## Number of layers required for a target mean nearest-neighbour distance in NiI2 (R-3m)

At which number of layers does the mean nearest-neighbour distance of NiI2 (R-3m) come to 2.7149 Å, within 0.0006 Å? Calculations with MACE-MPA-0+D3(BJ) in MACE are used to answer this. Only the following settings can be computed: 1, 2, 3 and 4 layers.

Starting at 3 layers, the result is 2.7036 Å. A second run at 2 layers is needed to establish the direction, since the first value is too low. It gives 2.7058 Å. The previous step did not go far enough, so 1 layer is tried next, with the result 2.7152 Å. With this result the target of 2.7149 Å is met within the tolerance, after three runs in total.

The following table gives every run described above, in chronological order.

```
layers  mean nearest-neighbour distance (Å)
3                                    2.7036
2                                    2.7058
1                                    2.7152
```